Search among 16 silicon-doped crystals for a substitution energy of 5.053 eV (tolerance 0.200 eV). Each candidate run separately, PBEsol in VASP 6.6.1.

Candidates with their change in volume per atom, as calculated before:

```
candidate,crystal structure,defect,change in volume (%)
AlGaIn2O6,P-6m2,"Si-doped, cell of 40 atoms",0.68
AlIn2As3,I-4m2,"Si-doped, cell of 30 atoms",0.03
Ge3N4,P6_3/m,"Si-doped, cell of 28 atoms",-1.35
ScGaInN3,P3m1,"Si-doped, cell of 24 atoms",-1.14
GaIn5As2N4,P31m,"Si-doped, cell of 36 atoms",-0.30
CaAl9CoAu,P-6m2,"Si-doped, cell of 24 atoms",-0.75
Al2O3,R-3c,"Si-doped, cell of 40 atoms",1.31
Al2InAs3,P3m1,"Si-doped, cell of 24 atoms",-0.22
TaCr3CN3,P3m1,"Si-doped, cell of 32 atoms",3.31
GaInO3,R32,"Si-doped, cell of 40 atoms",-0.18
ScAlN2,R-3m,"Si-doped, cell of 28 atoms",-1.31
Al5SbAs4,R3m,"Si-doped, cell of 40 atoms",-0.34
AlGaIn2Sb3As,Amm2,"Si-doped, cell of 32 atoms",0.11
ZrHf3O8,Pmm2,"Si-doped, cell of 24 atoms",-0.98
Ag3AsS3,R3c,"Si-doped, cell of 28 atoms",-1.84
YAl2,cubic Laves,"Si-doped, cell of 24 atoms",-1.07
```

The choice of candidates relies on earlier results for silicon-doped crystals, in which a larger change in volume per atom has mostly come with a higher substitution energy.

The first candidate, Si-doped Ag3AsS3, gives 0.026 eV. To bring the result up, Si-doped Al2O3 is calculated next, with a larger change in volume per atom of 1.31 %. It gives 5.029 eV. Si-doped Al2O3 reaches 5.029 eV, which meets the target. Two runs in total.